At which strain along [110] under uniaxial stress does the band gap of CuBSe2 (I-42d) come to 1.640 eV, within 0.010 eV? To answer this, PBEsol calculations are run in GPAW at several settings. The calculations start from structures that were relaxed earlier with r2SCAN. Calculations are possible at -3, -1.5, 0, +1.5 and +3 %. Settings in between these values are not covered.

The first run, at 0 %, gives 1.585 eV. That is lower than needed. To find out which way to go, a second run is made at -3 %, with the result 1.678 eV. A linear estimate from the last two results places the target near -1.8 %. The next run is therefore at -1.5 %, the closest setting available, and it gives 1.638 eV. The search is complete after three runs, because this value is within the tolerance.